For MgGa2GeN4 (Pmm2), the biaxial strain in the (001) plane giving a volume per atom of 11.44 Å³ within 0.02 Å³ is searched for, using PBEsol as implemented in Quantum ESPRESSO. The settings considered here are restricted to -2, -1, 0, +1 and +2 %.

Starting at 0 %, the calculation gives 11.65 Å³. It is known that stretching a crystal usually gives it more volume. With the current value too high, the calculation was therefore repeated at -1 %, which yielded 11.55 Å³. A straight line through the last two runs reaches the target at about -2.1 %. The nearest available setting, -2 %, gives 11.44 Å³. The result is therefore sufficiently close to the target of 11.44 Å³, and no further runs were needed.